The task is to find which of 11 crystals of space group R3m comes to a volume per atom of 15.5 Å³, allowing 0.5 Å³. The candidates are calculated with PET-OMat-S in UPET 0.3.1, one at a time. The table below lists the known mean atomic mass for each of the candidates.

```
candidate	mean atomic mass (u)
Cd2AgAuBi2	157.9
Cd5Se2S3	81.6
VGaGeC	51.3
HfSeS	96.5
Al2Au2C3	69.1
Mg2Cd5S7	59.6
Al5Ga3B2As10	55.7
In7As6P	91.7
Ga2In3As4P	81.5
Cd2Pb3Se2S3	110.1
AlBSbN	43.4
```

For crystals of space group R3m, previous calculations suggest that a higher mean atomic mass usually goes together with a larger volume per atom. The search made use of this trend.

The search starts with In7As6P, which gives 29.2 Å³.

The value is too high. The next choice is therefore AlBSbN, which has a lower mean atomic mass of 43.4 u, and its result is 14.9 Å³.

A linear estimate points to a mean atomic mass of about 45.4 u. Among the remaining crystals, VGaGeC is closest (51.3 u). For it, 15.7 Å³ is found.

Since this lies within the tolerance, this crystal is the one being searched for.